# A target density among crystals of space group Pm-3m

Which of 13 crystals of space group Pm-3m has a density of 5.486 g/cm³, within 0.300 g/cm³? Calculations with SevenNet-0 in SevenNet 0.13.0 are run for one candidate at a time. The mean atomic mass of each candidate needs no new calculation. It is given in the table below.

| candidate | mean atomic mass (u) |
|---|---|
| Ta4N | 147.56 |
| Ga3AlN4 | 36.52 |
| LaLu3S4 | 99.01 |
| Mg3ZnSe4 | 56.77 |
| Ca3ZnO4 | 31.20 |
| MgZn3Se4 | 67.04 |
| Hf3TiN4 | 79.92 |
| V4N | 43.55 |
| Hf4C3N | 95.50 |
| TiGa3N4 | 39.13 |
| CoMo15 | 93.64 |
| Sb | 121.76 |
| Nb4N | 77.13 |

For crystals of space group Pm-3m, those with a higher mean atomic mass have mostly shown a higher density in earlier results. The choice of the next candidate follows this pattern.

The calculation begins with Mg3ZnSe4 and yields 4.561 g/cm³. The result is below the target. Moving to a higher mean atomic mass leads to MgZn3Se4, whose mean atomic mass is 67.04 u. The calculation gives 5.607 g/cm³. It meets the target of 5.486 g/cm³ within the tolerance. The search ends after two runs.